The aim is to find, among 12 films with (001) faces, a crystal whose ionisation energy comes to 5.003 eV within 0.100 eV. The ionisation energy of one candidate at a time is calculated with LDA in Quantum ESPRESSO. The calculations start from crystal structures that had previously been relaxed with PBEsol. The table below shows the band gap of every candidate, as known from earlier calculations.

| candidate | crystal structure | film | band gap (eV) |
|---|---|---|---|
| ZrGeO4(001) | I4_1/a | 10.5 Å | 3.764 |
| SnO2(001) | – | 8 Å, Sn at the surface | 0.506 |
| MgGeO3(001) | C2/c | 10.2 Å | 2.402 |
| ZrO2(001) | P4_2/mnm | 8.1 Å | 2.984 |
| NaAsBrF5(001) | – | 8 Å, Br at the surface | 2.736 |
| SnTe(001) | rock salt | 9.4 Å | 0.171 |
| Te11Se(001) | C2 | 5.9 Å | 0.420 |
| NbNO(001) | P2_1/c | 7.6 Å | 1.603 |
| PtI2(001) | P2_1/c | 13.4 Å | 0.585 |
| Zr3Hf3Se4O8(001) | – | 8 Å, Se at the surface | 1.448 |
| Zn3Hg2F10(001) | – | 8 Å, Hg at the surface | 2.119 |
| RbTcO4(001) | I4_1/a | 6.5 Å | 3.625 |

Earlier results for films with (001) faces show that those with a larger band gap mostly have a higher ionisation energy, and this guided the choice of candidates. The search starts with RbTcO4(001), whose ionisation energy comes out at 7.718 eV. To bring the value down, the search turns to SnO2(001), which has a smaller band gap of 0.506 eV. Its result is 6.786 eV. Since the value lies above the target, the search moves to a smaller band gap and takes SnTe(001) (0.171 eV), which yields 4.335 eV. A straight line through the last two results puts the target at a band gap of about 0.262 eV. Of the candidates left, Te11Se(001) comes closest, with 0.420 eV, and gives 5.525 eV. For this search, the expected band gap lay between 0.171 eV and 0.420 eV, as indicated by the results so far and by the rule used to choose candidates. Since no untried candidate has a band gap in that window, the search was ended there. The closest value came from Te11Se(001), at 5.525 eV.